# Finding the biaxial strain in the (001) plane that gives CsLaAl2Ge2 (Pmm2) a chosen density

Using PBE in GPAW, we look for the biaxial strain in the (001) plane at which CsLaAl2Ge2 (Pmm2) reaches a density of 4.50 g/cm³, allowing a deviation of 0.01 g/cm³. The calculations can only be run at the following settings: -1.2, 0, +1.2 and +2.4 %.

Our first run is at 0 %. It gives 4.65 g/cm³. Our current result is too high. We know from physics that stretching a crystal usually lowers its density. This points to +2.4 % as the next setting, and the calculation gives 4.50 g/cm³. Since this lies within the tolerance, no further runs are needed. In total the search took two runs.